The task: find, among 13 crystals of three elements, a crystal whose bulk modulus equals 190.71 GPa to within 5.00 GPa. MACE-MPA-0 calculations in MACE handle one candidate at a time.

Earlier calculations give the volume per atom of each candidate, as the following table lists.

\begin{tabular}{lrr}
\hline
candidate & structure & volume per atom (Å³) \\
\hline
Li2MnCl4 & I4/mmm & 20.122 \\
Zn2TeSe & R-3m & 21.479 \\
LiZnP & half-Heusler & 15.881 \\
TaCrCo & P3m1 & 13.635 \\
AlInAs2 & R3m & 26.285 \\
Zr4GaIn & P-6m2 & 21.245 \\
MnFe2Ni5 & Cmmm & 11.328 \\
Hf2TaC3 & I4/mmm & 12.015 \\
In3As2P & Imm2 & 28.528 \\
TaNb4As5 & C2/m & 18.244 \\
LiTaO2 & P6\_3/mmc & 9.857 \\
NbAlO4 & C2/m & 12.309 \\
TiWO4 & P2\_1/c & 11.549 \\
\hline
\end{tabular}

To choose candidates, we use a trend from earlier results: among crystals of three elements, a larger volume per atom mostly comes with a lower bulk modulus. We start with Zr4GaIn, which gives 102.11 GPa. The result falls short of the target. Next comes TaCrCo, whose volume per atom is smaller at 13.635 Å³, and it yields 189.77 GPa. The result satisfies the target 190.71 GPa, so the search ends here. It takes two runs.